Using MACE 0.3.16 with MACE-MPA-0, we screen 9 crystals that contain lead one by one for a bulk modulus of 30 GPa within 3 GPa. Earlier calculations give the mean nearest-neighbour distance of each candidate:

| candidate | structure | mean nearest-neighbour distance (Å) |
|---|---|---|
| Ba2SnPbO6 | C2/m | 2.24 |
| SrTi2PbO6 | Fm-3m | 2.14 |
| Si2GeSnPbC3 | Pm | 2.04 |
| Si2GePb2C3 | Fmm2 | 2.08 |
| Sn8Pb2Te8SeS | Cmmm | 3.11 |
| CaPbSb4O12 | P-31m | 2.07 |
| Ge7Pb | P3m1 | 2.51 |
| BaPbO3 | cubic perovskite | 2.36 |
| Ca3In3CdPb | R-3m | 3.36 |

Among crystals that contain lead, a larger mean nearest-neighbour distance has mostly gone with a lower bulk modulus in earlier results, and this guides the search. For Si2GeSnPbC3, the first candidate, the bulk modulus is 102 GPa. Since the value lies above the target, we turn to Ge7Pb, whose mean nearest-neighbour distance is larger at 2.51 Å. It gives 61 GPa. This is too high, so a crystal with a larger mean nearest-neighbour distance follows: Sn8Pb2Te8SeS (3.11 Å), giving 38 GPa. The linear estimate is a mean nearest-neighbour distance of about 3.32 Å. Ca3In3CdPb, whose mean nearest-neighbour distance is 3.36 Å, comes nearest and gives 29 GPa. This crystal fulfils the requirement, and the search is complete after four runs.